Exercise: setting the density of AlGa3AsP3 (Cm) by changing the biaxial strain in the (001) plane

We want to know at which biaxial strain in the (001) plane the density of AlGa3AsP3 (Cm) comes to 3.75 g/cm³, allowing 0.01 g/cm³ either way. PBE calculations in VASP will tell us. The available runs cover 0, +1, +2 and +3 %, and no other settings.

Starting at 0 %, we obtain 3.90 g/cm³. We move to +1 %, since the value so far is too high and stretching a crystal usually lowers its density. This run gives 3.85 g/cm³. A linear estimate based on the last two runs points to about +3.0 %. We take the nearest available setting, +3 %, which gives 3.75 g/cm³. This is within the tolerance, so the search ends here.